I want the share of Cr replaced by W at which Cr3Pt (Pm-3n) has a density of states near the Fermi level of 1.054 states/eV per atom, to within 0.030 states/eV per atom. The runs are PBEsol calculations in VASP. Runs are possible at 0, 33.3, 50, 83.3 and 100 % only, so I have to work with those points.

I start at 0 %, which gives 1.378 states/eV per atom. My first run was at one end of the range of settings, and its value came out too high. That leaves only settings on one side, so I ran 33.3 % next. It gives 1.161 states/eV per atom.

A straight line through the last two runs reaches the target at about 50 %. The nearest available setting is 50 %, which gives 1.040 states/eV per atom. Close enough to 1.054 states/eV per atom. I stop the search after three runs.